The question is at which pressure the minimum direct gap of Sr2TiPbO6 (P4/mmm) reaches 1.08 eV, within 0.02 eV. I answered it with revPBE calculations in GPAW. The crystal structures were relaxed beforehand with a different method, PBE. Runs are limited to 0, 1.5, 3 and 6 GPa, and no other settings are available.

The first run, at 0 GPa, gives 0.87 eV.

Since the first run used an extreme setting and its value was too low, the search can only move one way from there. The next run, with 3 GPa, gave 1.08 eV. This one is inside the tolerance, which ends the search.